Screening films with (11-20) faces for a given ionisation energy

Which of 15 films with (11-20) faces has an ionisation energy of 5.354 eV, within 0.050 eV? We answer this by calculating the ionisation energy of one candidate after another with LDA in SIESTA. The calculations start from structures previously relaxed with r2SCAN. The band gap of each candidate is known from earlier calculations and is listed below.

| candidate | crystal structure | film | band gap (eV) |
|---|---|---|---|
| GaAlAs2(11-20) | R3m | 6.0 Å | 0.3 |
| CdHgSeS(11-20) | P3m1 | 4.2 Å | 2.0 |
| AlGaSbAs(11-20) | P3m1 | 6.3 Å | 0.5 |
| Al2PN(11-20) | P3m1 | 3.5 Å | 2.7 |
| Mg3HgSe2S2(11-20) | P3m1 | 6.2 Å | 2.2 |
| In2AsP(11-20) | R3m | 4.2 Å | 1.7 |
| Zn2HgTe3(11-20) | P3m1 | 6.6 Å | 1.5 |
| ScInO3(11-20) | R3m | 5.1 Å | 1.9 |
| SrBi2O6(11-20) | P-31m | 8.4 Å | 0.6 |
| InGaZnO4(11-20) | R3m | 8.2 Å | 1.5 |
| GeSnSeS(11-20) | R3m | 6.0 Å | 0.9 |
| Zr2HfS6(11-20) | P-3m1 | 9.4 Å | 0.2 |
| AlGa2SbAs2(11-20) | P3m1 | 6.2 Å | 0.3 |
| CuSiAsS(11-20) | R3m | 7.5 Å | 0.6 |
| Ga2In3As3P2(11-20) | R3m | 8.2 Å | 1.2 |

The choice of candidates follows a trend from earlier results for films with (11-20) faces: a larger band gap mostly comes with a higher ionisation energy.

As the first candidate, CdHgSeS(11-20) has an ionisation energy of 6.057 eV. To lower the result, we select GeSnSeS(11-20), with a smaller band gap of 0.9 eV. Its value is 5.205 eV. From the last two results, a linear estimate suggests a band gap of about 1.1 eV. Among the remaining crystals, Ga2In3As3P2(11-20) (1.2 eV) is closest, and its value is 5.167 eV. The result for Ga2In3As3P2(11-20) moved away from the target, against the rule of thumb, so the band gap is not the only factor. The search continues. Being below the target, the result calls for a larger band gap. The next candidate, Zn2HgTe3(11-20) at 1.5 eV, gives 5.382 eV. This matches the target of 5.354 eV, so the search ends with this crystal.